Which of 8 crystals of three elements has an effective electron mass of 0.55 mₑ, to within 0.02 mₑ? To answer this, the effective electron mass is calculated candidate by candidate with PBEsol, using PySCF 2.15.1. All calculations start from crystal structures that had been relaxed beforehand with LDA. The table below gives, for each candidate, the band gap obtained in earlier calculations.

| candidate | band gap (eV) |
|---|---|
| YInN2 (P3m1) | 0.53 |
| CsCaH3 (cubic perovskite) | 3.04 |
| Ba4I7Cl (Pm) | 3.18 |
| TiSiO4 (Cmmm) | 0.99 |
| ScInN2 (P3m1) | 1.53 |
| Ba4I5Cl3 (Pm) | 3.59 |
| Ba4ICl7 (Pm) | 4.22 |
| LuInN2 (P3m1) | 0.83 |

Among crystals of three elements, a larger band gap has in earlier results mostly gone together with a larger effective electron mass. The search uses this to decide which candidate to try.

1. We begin with Ba4ICl7, and the calculation gives 0.66 mₑ.
2. Because the last result is too high, we move to Ba4I7Cl, whose band gap of 3.18 eV is smaller. The calculation yields 0.56 mₑ.

Since the value falls inside the tolerance, the search ends here with this crystal as the one sought.